Finding the strain along [0001] under uniaxial stress that sets the volume per atom of Zn3Cd2Se2S3 (R3m)

At which strain along [0001] under uniaxial stress does the volume per atom of Zn3Cd2Se2S3 (R3m) reach 24.185 Å³, within 0.010 Å³? We answer this with SevenNet-l3i5 calculations in SevenNet. We can only run the calculations at 0, +0.8, +1.6 and +2.4 %.

First run: +1.6 %, giving 24.109 Å³.

The value so far is too low. Since stretching a crystal usually gives it more volume, the next setting is +2.4 %. It gives 24.188 Å³.

This is within the tolerance, so the search ends.

An interpolation between runs puts exactly 24.185 Å³ at about +2.370 %.